Among 13 crystals that contain nickel, one with a density within 0.2 g/cm³ of 10.2 g/cm³ is sought. Calculations are performed with PBE in CP2K for a single candidate at a time. As a basis for the selection, the table lists the previously known mean atomic mass of each candidate.

| candidate | structure | mean atomic mass (u) |
|---|---|---|
| Ni3Sn | Fm-3m | 73.70 |
| NiPt | P-3m1 | 126.89 |
| Ni2Ge3 | P-3m1 | 67.06 |
| Ni3Ag2Sn2 | C2/m | 89.89 |
| Ta4Al11Ni | C222 | 67.46 |
| NiPtIr2Si4 | Pm | 93.82 |
| NiRu | CsCl type | 79.88 |
| TiNiSi2 | Pmn2_1 | 40.68 |
| NiPtRu2Ge4 | Pm | 93.30 |
| Co2Ni4PtIrSi8 | Pm | 60.29 |
| LuAlNiRe | F-43m | 111.71 |
| Ni3PdPt2Si2 | Pm | 91.10 |
| NiIrSiGe | Pmn2_1 | 87.91 |

Among crystals that contain nickel, a higher mean atomic mass has in earlier results mostly gone with a higher density, and the selection is guided accordingly.

The first calculation, for LuAlNiRe, gives 11.6 g/cm³. As the result exceeds the target, the next candidate should have a lower mean atomic mass. NiPtIr2Si4, at 93.82 u, is chosen and yields 10.9 g/cm³. Drawing a straight line through the two most recent results, one expects the target at a mean atomic mass of roughly 75.93 u. Among those left, Ni3Sn (73.70 u) is nearest, and its result is 9.2 g/cm³. A straight line through the last two results puts the target at a mean atomic mass of about 85.54 u. Of the remaining candidates, NiIrSiGe comes closest, at 87.91 u, and gives 10.2 g/cm³. Accordingly, this is the crystal sought, and the search is concluded.